Which of 10 crystals that contain tantalum has a band gap of 2.5 eV, within 0.1 eV? To answer this, the band gap was calculated for one candidate at a time with GLLB-SC in GPAW. The geometries used here come from an earlier relaxation with PBEsol. The mean atomic mass is already known for every candidate and is listed below.

| candidate | structure | mean atomic mass (u) |
|---|---|---|
| MgTa2O6 | P4_2/mnm | 53.58 |
| ScTaO4 | P-4m2 | 48.32 |
| LiTaO3 | R-3c | 47.18 |
| Ba2TaBiS6 | Fm-3m | 85.70 |
| TaCu3Se4 | P-43m | 85.93 |
| TaAlO4 | C2/m | 45.32 |
| TaCu3Se3S | R3m | 80.07 |
| TaO2F | P4_2/mmc | 57.99 |
| TaNO | C2/m | 70.32 |
| Sr2TaAlO6 | I4/m | 47.92 |

For crystals that contain tantalum, earlier results indicate that the band gap is mostly smaller where the mean atomic mass is higher. This relation was used to choose candidates.

For ScTaO4, the first candidate, the result is 4.8 eV. As the value is above the target, TaNO is chosen next for its higher mean atomic mass of 70.32 u, and it gives 4.1 eV. Too high. A crystal with a higher mean atomic mass is chosen, TaCu3Se4 (85.93 u), and gives 2.6 eV. Because this result lies within the tolerance, this crystal is the one sought, identified after three runs.